## Search for the pressure at which LaCeRu4 (F-43m) reaches a set density

Using VASP with PBEsol, I determine at which pressure the density of LaCeRu4 (F-43m) is 11.02 g/cm³, to within 0.04 g/cm³. The protocol allows runs at 0, 4, 8, 12 and 16 GPa and at no other settings.

Run 1 is at 0 GPa. It gives 10.65 g/cm³. So far the value is too low. It is known that pressure raises the density. I therefore choose 4 GPa as the next setting and obtain 10.89 g/cm³. The linear estimate from the last two runs is about 6.2 GPa. The closest setting is 8 GPa. It gives 11.11 g/cm³. Result of the search: no setting qualifies. The target of 11.02 g/cm³ sits between the values from 4 GPa and 8 GPa, two neighbouring settings, and both miss the tolerance. The best I have is 8 GPa, at 11.11 g/cm³. A straight line through both results crosses 11.02 g/cm³ at about 6.4 GPa.

The table below lists all runs described above, in the order in which I made them.

```
pressure (GPa)  density (g/cm³)
0                         10.65
4                         10.89
8                         11.11
```